You want to know what biaxial strain in the (0001) plane brings the density of Si5Sn7 (P3m1) to 4.775 g/cm³, give or take 0.010 g/cm³. I find out with PBE in Quantum ESPRESSO 7.5. I can run the calculations at -3, -2, -1 and 0 % and at no other settings.

At 0 %, the first run comes out at 4.578 g/cm³. The value so far is too low. Since stretching a crystal usually lowers its density, I move to -1 %, which gives 4.643 g/cm³.

The linear estimate from the last two runs puts the target at about -3.0 %. At -3 %, the closest setting I can use, the value is 4.772 g/cm³. That is within the tolerance, and the search stops here.

You can find every run from above in this table, kept in the order in which I made them.

```
strain (%),density (g/cm³)
0,4.578
-1,4.643
-3,4.772
```